Among 12 crystals of space group I4_1/amd, we look for a minimum optical phonon frequency of 119.34 cm⁻¹ within 2.00 cm⁻¹. Candidates are run one after another, with PBEsol in VASP 6.6.1.

Here is the bulk modulus of each candidate, taken from earlier calculations.

```
candidate,bulk modulus (GPa)
ScPO4,166.89
YVO4,138.20
YInN2,168.78
CdFe2O4,152.74
BaCu2O2,76.87
LiTiO2,186.10
SrCrO4,66.18
LuAsO4,146.62
LiInS2,53.50
LuTaO4,149.93
ZrTiO4,200.45
LaVO4,116.55
```

Among crystals of space group I4_1/amd, bulk modulus and minimum optical phonon frequency mostly rise together: a higher bulk modulus tends to mean a higher minimum optical phonon frequency. This guides our choice. The first candidate is BaCu2O2. Its minimum optical phonon frequency comes out as 38.91 cm⁻¹. Below target. CdFe2O4 has a higher bulk modulus, 152.74 GPa, and gives 96.22 cm⁻¹. The linear estimate is a bulk modulus of about 183.35 GPa. The closest remaining candidate is LiTiO2, at 186.10 GPa, which gives 224.30 cm⁻¹. A line through the last two points suggests a bulk modulus of roughly 158.76 GPa. Among those left, ScPO4 is closest at 166.89 GPa and gives 119.07 cm⁻¹. This crystal fits, and the search is done after four runs.